### RbLuAsI (R3m): pressure required for a target density

The task is to find the pressure that brings the density of RbLuAsI (R3m) to 5.75 g/cm³, within 0.04 g/cm³, with MACE-MPA-0 calculations in MACE. No settings other than 0, 1, 2 and 4 GPa were accessible to the calculations.

At 0 GPa, the first run yields 5.55 g/cm³. It is known that pressure raises the density. As the current value is too low, the next run uses 2 GPa and gives 5.94 g/cm³. A straight line through the last two runs reaches the target at about 1.0 GPa. The nearest available setting, 1 GPa, gives 5.77 g/cm³. The result meets the target of 5.75 g/cm³ within the tolerance, so the search stops here.